**Adjusting biaxial strain in the (001) plane to reach a chosen in-plane stress in Al2SbAs (P-4m2)**

Which biaxial strain in the (001) plane brings the in-plane stress of Al2SbAs (P-4m2) to −2.1 GPa, within 0.2 GPa? Calculations with rSCAN, done in VASP, settle this. The choice of setting is limited to -2, -1, +1 and +2 %.

The first run, at +1 %, gives 1.0 GPa. The value is too high. We know that more stretching needs more tensile stress. So we move to −1 %. The result is −1.1 GPa. A linear estimate from the last two runs gives about −2.0 %. The run is made at −2 %, the nearest setting. Result: −2.2 GPa. This is within the tolerance. The search ends.